### Biaxial strain in the (0001) plane as a route to a target density in GaN (wurtzite)

Calculations with PBEsol in VASP are used to find the biaxial strain in the (0001) plane at which GaN (wurtzite) has a density of 6.194 g/cm³. A deviation of up to 0.010 g/cm³ is accepted. The search is limited to the settings -1.5, -0.75, 0, +0.75 and +1.5 %, since runs are possible there and nowhere else.

A first run at +0.75 % gives 6.051 g/cm³.

So far the result is too low. It is known that stretching a crystal usually lowers its density. This points to -0.75 % as the next setting, which gives 6.191 g/cm³.

This is within the tolerance, and the search ends after two runs.